Calculations with SevenNet-0 in SevenNet search 11 crystals that contain tin for a Young's modulus of 150.18 GPa, within 7.00 GPa, one candidate at a time. The following table reports the volume per atom of each candidate as known from earlier calculations.

| candidate | volume per atom (Å³) |
|---|---|
| Sr3HfSn2O9 (P4/mmm) | 14.015 |
| Ba2NbSnO6 (Fm-3m) | 14.982 |
| CsLaSn2O6 (P4/mmm) | 14.346 |
| InNi3Sn3 (Cm) | 18.284 |
| SiGe2SnO8 (P1) | 17.955 |
| Si2Ge3Sn (I-4m2) | 24.097 |
| CuAg2Sn (P2_1/m) | 17.837 |
| InAuSn (P4/nmm) | 25.647 |
| Mg3CdSiSnO8 (R3m) | 11.437 |
| Si4GeSn2 (R3m) | 24.405 |
| Li2CdSnS4 (I-42m) | 23.278 |

The search draws on a trend among crystals that contain tin: in earlier results, those with a larger volume per atom mostly show a lower Young's modulus.

For the first candidate, CsLaSn2O6, the calculation gives 194.87 GPa.

Since the value is too high, the search moves to CuAg2Sn, whose volume per atom is larger at 17.837 Å³. Its result is 30.94 GPa.

A straight line through the last two results puts the target at a volume per atom of about 15.298 Å³. Of the candidates left, Ba2NbSnO6 comes nearest with 14.982 Å³, and it gives 149.81 GPa.

This meets the target of 150.18 GPa, so this crystal is the one sought.